Search among crystals of space group P3m1 for a target transverse speed of sound

The aim is to find, among 12 crystals of space group P3m1, one with a transverse speed of sound of 2.372 km/s, within 0.100 km/s. Candidates are calculated one at a time with PET-OMat-S in UPET. The table below lists the mean nearest-neighbour distance of each candidate, taken from earlier calculations.

| candidate | mean nearest-neighbour distance (Å) |
|---|---|
| Al2NiRh | 2.4576 |
| GaIn2As2P | 2.5277 |
| CuAgRu | 2.6487 |
| Zr4Ta2CN5 | 2.2824 |
| HfAl2W3C2 | 2.3102 |
| Co5Ir5Ru2 | 2.5576 |
| Co2NiPt | 2.4906 |
| AlGaBiP | 2.4928 |
| Si7PbC8 | 1.9081 |
| Mg3TeSeS | 2.5693 |
| NiCuRu | 2.5330 |
| NbSi5C6 | 1.9183 |

Guiding the choice here is a trend from earlier results for crystals of space group P3m1, in which a larger mean nearest-neighbour distance mostly comes with a lower transverse speed of sound.

Starting with Si7PbC8, the transverse speed of sound comes out as 5.651 km/s. Too high. Next comes Co5Ir5Ru2, whose mean nearest-neighbour distance is larger at 2.5576 Å, and it gives 2.878 km/s. Since the result is too high, CuAgRu is chosen for its larger mean nearest-neighbour distance (2.6487 Å). It gives 2.397 km/s. The search is complete, since this crystal's result is within the tolerance.